# Search for a target formation energy among crystals that contain aluminium

The aim is to find, among 12 crystals that contain aluminium, one with a formation energy of -0.7697 eV/atom to within 0.1000 eV/atom. Candidates are calculated one after another using r2SCAN in the unnamed plane-wave code.

Each candidate's volume per atom, from earlier calculations, appears in the table below.

| candidate | structure | volume per atom (Å³) |
|---|---|---|
| AlGaIn4Sb6 | P3m1 | 33.18 |
| Al5GaIn2As5N3 | Pm | 18.48 |
| Al4Ni3Pt | Cmmm | 12.42 |
| AlGa2In3P6 | Cm | 22.94 |
| TiTaAlRu | P4mm | 15.87 |
| AlGa2Sb2As | Imm2 | 26.80 |
| AlCuSn | Ima2 | 17.26 |
| LaYAl2O6 | P-3m1 | 12.62 |
| AlGa7P6N2 | R3m | 17.84 |
| AlCuAg | Imm2 | 14.32 |
| Al3NiIrRu | P3m1 | 12.83 |
| AlWO4 | C2/m | 9.90 |

For crystals that contain aluminium, earlier results indicate that the formation energy is mostly higher where the volume per atom is larger. This trend guides the choice.

1. Calculation begins with AlGa2In3P6, which gives -0.4555 eV/atom.
2. This is too high, so a crystal with a smaller volume per atom comes next: Al5GaIn2As5N3, whose volume per atom is 18.48 Å³. It gives -0.5059 eV/atom.
3. Because the last result is too high, AlCuSn is chosen next for its smaller volume per atom, 17.26 Å³. It yields 0.0573 eV/atom.
4. The result for AlCuSn moved away from the target, against the rule of thumb, so the volume per atom is not all that determines the outcome. The search continues. A smaller volume per atom is needed after this high result, and Al4Ni3Pt, at 12.42 Å³, is calculated next, giving -0.7555 eV/atom.

Since its value falls within the tolerance, this crystal is the one sought.